We look for the strain along [0001] under uniaxial stress at which CdZnS2 (P3m1) has a maximum zone-centre phonon frequency without LO shift of 328.5 cm⁻¹, within 0.6 cm⁻¹. The runs use PBEsol in VASP. Admissible settings: -1, 0, +1 and +2 %. No intermediate values can be computed.

A first calculation at 0 % returns 325.1 cm⁻¹. This is too low. One run does not show which way to go, so a second run is made at +1 %. It gives 321.3 cm⁻¹. Fitting a straight line to the last two runs gives roughly -0.9 %. The closest setting is -1 %, where the value is 328.4 cm⁻¹. The deviation from the target 328.5 cm⁻¹ is within the tolerance. The search ends here.